Which of these 12 crystals of three elements has a density of 6.94 g/cm³, within 0.09 g/cm³? I calculated the density one candidate at a time with PET-OMAD-S+D3(BJ) in UPET.

Each candidate's mean atomic mass is already available. The list:

| candidate | structure | mean atomic mass (u) |
|---|---|---|
| Sr4SeS3 | Pm-3m | 66 |
| WMoS4 | P-6m2 | 68 |
| Y3Sc2N5 | R-3m | 43 |
| AlIO | Pmmn | 57 |
| ScHO2 | Pnma | 19 |
| AlGa2As3 | P3m1 | 65 |
| MgCdS2 | P3m1 | 50 |
| Cd6SeS5 | Cm | 76 |
| ZnAl2O4 | spinel | 26 |
| Mg2ZnO3 | P-3m1 | 27 |
| Al5BN6 | R32 | 19 |
| ZnBeO2 | P3m1 | 27 |

Guide for the choice: in earlier results for crystals of three elements, those with a higher mean atomic mass mostly also have a higher density.

First candidate: AlIO. Its density comes out at 5.21 g/cm³.

Too low. Going to a higher mean atomic mass, I picked WMoS4 (68 u), which gives 6.89 g/cm³.

This crystal fits the target of 6.94 g/cm³. The search ends here.